Target: a maximum zone-centre phonon frequency without LO shift of 279.48 cm⁻¹ (tolerance 20.00 cm⁻¹) among 11 crystals of three elements. I run PBEsol in VASP on one candidate after another.

Earlier calculations give the following mean nearest-neighbour distance for the candidates:

\begin{tabular}{lrr}
\hline
candidate & structure & mean nearest-neighbour distance (Å) \\
\hline
Ta6SiGe & Pm-3 & 2.6053 \\
OsSnO & Pmn2\_1 & 2.1132 \\
Ga5Sb4As & I-4 & 2.5536 \\
ZnCdSe2 & P6\_3mc & 2.4936 \\
Si7GeC8 & F-43m & 1.8909 \\
Zn3Te2S & I-4m2 & 2.4962 \\
Rb2SeCl6 & Fm-3m & 2.6526 \\
MgAuSn & half-Heusler & 2.7782 \\
BeCd2Se3 & I-4m2 & 2.4548 \\
NbCu3O4 & P-43m & 1.9869 \\
CaTiO3 & R3m & 1.9779 \\
\hline
\end{tabular}

Earlier results for crystals of three elements show that those with a larger mean nearest-neighbour distance mostly have a lower maximum zone-centre phonon frequency without LO shift. I use this to choose the next candidate.

I begin with NbCu3O4 and get 692.05 cm⁻¹. Too high. I switch to a larger mean nearest-neighbour distance, choosing Ga5Sb4As at 2.5536 Å: 242.07 cm⁻¹. Linear estimate: a mean nearest-neighbour distance of about 2.5065 Å. Among the remaining crystals Zn3Te2S comes closest at 2.4962 Å. It gives 265.69 cm⁻¹. It matches 279.48 cm⁻¹ within the tolerance, so this is the crystal I wanted.